Here we search for the biaxial strain in the (0001) plane that gives In2SeS (P-6m2) a band gap of 1.42 eV, to within 0.03 eV. The calculations are done with B3LYP, using PySCF 2.15.1. These calculations did not relax the structures themselves. The structures had already been relaxed with r2SCAN+D3(BJ). To answer this, we work with a short list of settings: -1, 0, +1 and +2 %. No other settings can be used for the runs.

To start, we run the calculation at 0 %. It gives 1.60 eV. So far the value is too high. To learn which way to move, we need a second point, and we take it at +2 %. The result is 1.21 eV. A straight line through the last two runs reaches the target at about +0.9 %. The nearest setting available is +1 %, and it gives 1.41 eV. This is close enough to the target of 1.42 eV, so the search ends after three runs.